Picking one of the crystals that contain cobalt by its density

We want to find, among 12 crystals that contain cobalt, one whose density is 4.64 g/cm³ to within 0.20 g/cm³. Each candidate is calculated in turn with revPBE in SIESTA 5.4.2. The following table lists the mean atomic mass of all candidates, which is already available.

| candidate | structure | mean atomic mass (u) |
|---|---|---|
| HfCo3C2 | P6/mmm | 63 |
| FeCoF4 | Cmmm | 32 |
| CoNi2PtSi4 | Pm | 60 |
| Co3PdSi2Ge2 | Pm | 61 |
| Co2NiS4 | C2/m | 44 |
| CoNiSi4 | P4/mmm | 38 |
| HfAl2Co3 | P6/mmm | 68 |
| Co3IrSi4 | R3 | 60 |
| CoNiSiGe | Pmn2_1 | 55 |
| HfCo3P2 | P6/mmm | 70 |
| CoNi2Si6 | P-3m1 | 38 |
| Sr2MnCoO5 | P4/mmm | 41 |

For crystals that contain cobalt, earlier results suggest that the mean atomic mass and the density mostly rise together, so those with a higher mean atomic mass tend to have a higher density. This guides the choice.

1. The first candidate is Co3PdSi2Ge2, and its density comes out as 7.39 g/cm³.
2. That is too high, so a crystal with a lower mean atomic mass is next: Co2NiS4, whose mean atomic mass is 44 u. It gives 4.93 g/cm³.
3. The linear estimate from the last two results is a mean atomic mass of about 42 u, so we take Sr2MnCoO5, whose mean atomic mass of 41 u is nearest among those left. It gives 5.24 g/cm³.
4. Contrary to the rule of thumb, Sr2MnCoO5 takes us further from the target, which shows that the mean atomic mass alone does not decide the outcome. We carry on from here. Because the result is too high, we choose CoNiSi4 next, whose mean atomic mass of 38 u is lower. Its value is 4.81 g/cm³.

That matches the target of 4.64 g/cm³ closely enough, and this crystal is the one the search was after.